The question is which of 12 crystals with the rock-salt structure reaches a heat capacity at 300 K of 18.48 J/(K·mol of atoms), give or take 0.20 J/(K·mol of atoms). Each candidate gets its own PET-OMAD-S calculation in UPET 0.3.1. For each candidate, the volume per atom is already known from earlier calculations, as shown in the table.

```
candidate  volume per atom (Å³)
ZrB                        14.4
LuN                        12.7
CaS                        22.3
LaAs                       28.9
BaSe                       35.3
NaF                        12.6
YAs                        23.8
BaS                        31.9
KCl                        30.4
SrS                        26.6
MgS                        17.4
TiN                         9.3
```

Here's a helpful pattern: among crystals with the rock-salt structure, the volume per atom and the heat capacity at 300 K tend to rise together. A larger volume per atom mostly means a higher heat capacity at 300 K.

The first candidate is LaAs, which gives 24.97 J/(K·mol of atoms). The value being too high, the search turns to TiN, which has a smaller volume per atom (9.3 Å³). Its calculated value is 18.46 J/(K·mol of atoms). So this is the crystal we were looking for.